Using r2SCAN in the unnamed plane-wave code, I searched for the biaxial strain in the (10-10) plane that brings the volume per atom of Ni3Au3Sn2 (R-3m) to 16.429 Å³, within 0.020 Å³. The settings are limited to 0, +1, +2 and +3 %, so any run has to use one of them.

I began with a run at +3 % and got 16.552 Å³. The current value is too high. Stretching a crystal usually gives it more volume, so I chose +1 % as the next setting. It gave 16.307 Å³. Following a straight line through the last two runs leads to about +2.0 %. The nearest available setting, +2 %, gave 16.417 Å³. Since this lies within the tolerance, no further runs were needed. The search took three runs in total.